One at a time, 12 films with (110) faces that contain nitrogen are calculated with r2SCAN in VASP 6.6.1 until one has a density of states near the Fermi level of 0.477 states/eV per atom, within 0.010 states/eV per atom. From earlier calculations, the candidates have the following values of mean nearest-neighbour distance.

| candidate | crystal structure | film | mean nearest-neighbour distance (Å) |
|---|---|---|---|
| Ga3In2N5(110) | – | 8 Å, In at the surface | 2.08 |
| HfTiN2(110) | P4/mmm | 4.4 Å | 2.12 |
| ZrHf2CN2(110) | I4mm | 9.1 Å | 2.19 |
| ZrTi2CN2(110) | I4mm | 8.7 Å | 2.08 |
| TiVCN(110) | P4/mmm | 4.1 Å | 2.00 |
| SrCaN(110) | P2/m | 12.6 Å | 2.42 |
| Nb2Cr2CN(110) | P4mm | 4.3 Å | 2.06 |
| Ti2VN3(110) | I4/mmm | 8.3 Å | 2.03 |
| HfTiCN(110) | P4/mmm | 11.0 Å | 2.14 |
| TiMoN(110) | I4_1md | 5.9 Å | 1.98 |
| ZrTiN2(110) | P4/mmm | 8.8 Å | 2.11 |
| TaNb2CN2(110) | I4mm | 4.4 Å | 2.14 |

In earlier results for films with (110) faces that contain nitrogen, the density of states near the Fermi level was mostly lower where the mean nearest-neighbour distance was larger. This rule, limited to films with (110) faces that contain nitrogen, informs the selection. Starting with TiMoN(110), the result is 0.871 states/eV per atom. Since the value is too high, ZrHf2CN2(110) is chosen for its larger mean nearest-neighbour distance of 2.19 Å. Its result is 0.189 states/eV per atom. Joining the last two points with a straight line gives a mean nearest-neighbour distance near 2.10 Å. ZrTiN2(110), with 2.11 Å, is nearest among the rest and gives 0.428 states/eV per atom. Too low. The next candidate should have a smaller mean nearest-neighbour distance, so Ga3In2N5(110) (2.08 Å) is tried. It gives 0.114 states/eV per atom. Against the rule of thumb, Ga3In2N5(110) ends up further from the target. Clearly mean nearest-neighbour distance is not the only factor. The search goes on. Since the value is too low, TiVCN(110) is chosen for its smaller mean nearest-neighbour distance of 2.00 Å. Its result is 0.512 states/eV per atom. On a linear estimate the target needs a mean nearest-neighbour distance of about 2.01 Å. Among the remaining candidates, Ti2VN3(110) is closest at 2.03 Å. Its result is 0.485 states/eV per atom. The answer is Ti2VN3(110), at 0.485 states/eV per atom. Six runs were needed.